# Finding the share of Br replaced by Cl at which BiBrO (P4/nmm) has a given band gap

Find the share of Br replaced by Cl for which the band gap of BiBrO (P4/nmm) equals 2.302 eV, within 0.020 eV. The calculations use PBE+D3(BJ) and run in ABINIT. Calculations are available only at 0, 25, 50, 75 and 100 %.

Start with 25 %. The calculation returns 2.228 eV. The value is below the target. We do not yet know the direction. A second run at 50 % gives 2.303 eV.

This meets the target of 2.302 eV within the tolerance. The search took two runs. The exact target of 2.302 eV would lie at about 49.7 %, by interpolation between the runs.